For CdPbTe2 (P3m1), the pressure was sought at which the calculated band gap equals 0.41 eV within 0.01 eV. All runs used PBE in PySCF. For every crystal, the structure entering these calculations had first been relaxed with LDA. Only the settings 0, 0.5, 1, 1.5 and 2 GPa were accessible in the calculations.

A value of 0.58 eV is obtained in the first run, at 0 GPa. Here the opening run sat at a limit of the range and came out too high. The search therefore turns to the remaining side, where 1 GPa gives 0.47 eV. The linear estimate based on the last two runs is about 1.55 GPa. Running at the nearest available setting, 1.5 GPa, yields 0.41 eV. Since this is within the tolerance, no further runs are needed, and the search is complete after three runs.